Pressure as a control on the maximum zone-centre phonon frequency without LO shift of Si5Ge (I-4m2)

To determine the pressure that gives Si5Ge (I-4m2) a maximum zone-centre phonon frequency without LO shift of 501.71 cm⁻¹ (within 1.00 cm⁻¹), I performed calculations with PBEsol in VASP 6.6.1. The available data are limited to the settings 0, 1, 2 and 4 GPa.

The run at 2 GPa, with which I began, gives 506.74 cm⁻¹. As the value is too high and its dependence on the setting is not yet known, I made a second run at 1 GPa. It gives 501.08 cm⁻¹. That is close enough to 501.71 cm⁻¹, and the search is complete.